Calculations with PBEsol in Quantum ESPRESSO determine the biaxial strain in the (001) plane that brings the volume per atom of GeO2 (rutile) to 9.287 Å³ within 0.020 Å³. Runs are possible only at -3.6, -2.4, -1.2 and 0 %.

At −2.4 %: 9.142 Å³.
As stretching a crystal usually gives it more volume, a value that is too low points to −1.2 %. That run gives 9.288 Å³.
The search is complete after two runs, as this result lies within tolerance.